Finding the strain along [100] under uniaxial stress that gives SiO2 (C222_1) a wanted uniaxial stress

Question: at what strain along [100] under uniaxial stress is the uniaxial stress of SiO2 (C222_1) equal to 0.3 GPa, within 0.1 GPa? Method: BKS calculations with LAMMPS. The choice is limited to -1, -0.5, +0.5 and +1 %, the only settings at which runs can be made.

We start at -1 % and get -0.6 GPa.

So far the result is too low. We know that more stretching needs more tensile stress, so we move to +0.5 % and get 0.3 GPa.

This is within the tolerance, so the search stops here.